The aim is to find the pressure at which the lattice parameter b of AlInAsP (Pmm2) reaches 4.065 Å, within 0.001 Å. Calculations with PET-OMat-S+D3(BJ) in UPET are used to answer this. At settings other than 0, 0.5, 1 and 1.5 GPa, no runs could be done.

We start at 0 GPa, which gives 4.092 Å. Up to this point the value was too high. It is known that pressure usually shortens the lattice parameters, so the search moved to 0.5 GPa and obtained 4.082 Å. From a straight line through the last two runs, the target should be reached near 1.35 GPa. The run at 1.5 GPa, the nearest available setting, gives 4.065 Å. The result lies close enough to 4.065 Å to count as a match, and the search stopped here.